**Crystals of space group C2/c screened by band gap**

The aim was to find which of 12 crystals of space group C2/c had a band gap of 2.34 eV, within 0.20 eV. The band gap was calculated for one candidate at a time with PBE in CP2K. Before these calculations, all structures were relaxed with PBEsol.

The mean atomic mass of every candidate was already known and is listed below.

| candidate | mean atomic mass (u) |
|---|---|
| HfMo2O8 | 45.3 |
| Cu2GeO2 | 46.3 |
| MgH2SO5 | 15.4 |
| BaN2 | 55.1 |
| Ni4B3 | 38.2 |
| Al2AuBi2 | 133.8 |
| HfTi2N3 | 52.7 |
| KSbO2 | 48.2 |
| YNbO4 | 41.0 |
| Pd4B3 | 65.4 |
| Na3ClF2 | 23.7 |
| Pt4B3 | 116.1 |

Earlier results for crystals of space group C2/c showed that those with a higher mean atomic mass mostly had a smaller band gap. This guided the choice of candidates.

First, Ni4B3 was calculated, giving 0.00 eV.

To raise the value, a lower mean atomic mass was needed. MgH2SO5, with a mean atomic mass of 15.4 u, came next and gave 5.72 eV.

A straight line through the last two results put the target at a mean atomic mass of about 28.9 u. Of the crystals left, Na3ClF2 came nearest (23.7 u), and it gave 5.05 eV.

No crystal was found. Over three runs, the computed values, together with the search rule, narrowed the expected mean atomic mass to the range from 23.7 u to 38.2 u. No untried candidate lay in this range. The closest computed value was 0.00 eV, for Ni4B3.